# Search among crystals that contain cadmium for a set refractive index

The task is to find a refractive index of 2.48, within 0.04, among 15 crystals that contain cadmium. Candidates are calculated one at a time using PBEsol in VASP 6.6.1.

For each candidate, the band gap is known from earlier calculations and is shown below.

```
candidate            band gap (eV)
ZnCd2Br4F2 (I4/mmm)           1.73
MgTi2CdO6 (R3)                3.04
Ta2CdO6 (C2/m)                3.67
Ba3CdF8 (Pm-3m)               4.60
MgCd2S3 (Imm2)                1.68
Cd2SiGeO6 (R3)                2.00
Mg2Cd2SeS3 (Amm2)             1.60
BeCdSeS (R3m)                 1.86
CdTiO3 (R-3)                  3.01
Be2CdN2 (P-3m1)               1.31
TaVCdO6 (Cm)                  2.03
Na2CdSiS4 (I-42m)             1.81
CdZnS2 (P-4m2)                1.38
Mg3CdF8 (Pm-3m)               4.58
MgCdC2O6 (R-3)                3.69
```

Candidates are chosen using a trend seen in earlier results for crystals that contain cadmium. Those with a larger band gap mostly show a lower refractive index. The first result, for CdTiO3, is 2.40. To raise the value, the next candidate has a smaller band gap. This is Cd2SiGeO6 at 2.00 eV, giving 2.10. With Cd2SiGeO6, the result moved away from the target despite its band gap. The band gap is therefore not all that counts, and we continue. Since the value is below the target, we turn to CdZnS2, with a smaller band gap of 1.38 eV. It returns 2.50. With this, the crystal that was looked for is found.